Reaching a target volume per atom in Si5GeN8 (I-4) by varying the biaxial strain in the (110) plane

Goal: a volume per atom of 9.738 Å³ for Si5GeN8 (I-4), within 0.030 Å³, by choosing the biaxial strain in the (110) plane. Method: PBEsol, run in VASP 6.6.1. Only the settings -2, -1, 0, +1 and +2 % are open to us.

The starting point is 0 %. There the value is 9.879 Å³. At this point the value is too high. A known fact helps here: stretching a crystal usually gives it more volume. It points the search toward -2 %. The value for -2 % is 9.598 Å³. Fitting a straight line to the last two runs gives about -1.0 %. So the next run is at -1 %. It gives 9.739 Å³. That result is close enough to the target of 9.738 Å³. The search stops here.